The question is which of 14 crystals of space group P4/mmm has a maximum zone-centre phonon frequency without LO shift of 302.0 cm⁻¹, within 30.0 cm⁻¹. The maximum zone-centre phonon frequency without LO shift is calculated for one candidate at a time with PBEsol in the unnamed code. From earlier calculations, the volumes per atom of the candidates are as follows.

| candidate | volume per atom (Å³) |
|---|---|
| TaCo2Ir | 12.7 |
| AuPdSn4 | 23.5 |
| TaMo2 | 16.0 |
| Al3CuRu2 | 13.1 |
| La2CuAu | 24.3 |
| Ca3MnO4 | 12.8 |
| Ti2AlRu | 14.9 |
| SrCaHf2O6 | 13.7 |
| KScZr2O6 | 13.3 |
| TaW2Mo3 | 15.8 |
| Al2CuAg | 14.7 |
| Ba2NaTlI6 | 56.9 |
| Al6Cu3PtRu2 | 13.3 |
| Al2CoPt | 12.8 |

Earlier results for crystals of space group P4/mmm show that those with a larger volume per atom mostly have a lower maximum zone-centre phonon frequency without LO shift, and this guides the choice. The first candidate is AuPdSn4, with a maximum zone-centre phonon frequency without LO shift of 154.3 cm⁻¹. Too low. Next comes TaW2Mo3, whose volume per atom is smaller, at 15.8 Å³, and its result is 262.4 cm⁻¹. Linear estimation from the last two results suggests a volume per atom of about 13.0 Å³. With 13.1 Å³, Al3CuRu2 is the nearest candidate left. It yields 377.2 cm⁻¹. From a linear estimate through the last two results, the target lies near a volume per atom of 14.9 Å³. The closest remaining candidate is Ti2AlRu, at 14.9 Å³, which gives 320.0 cm⁻¹. With this result, the crystal sought has been found.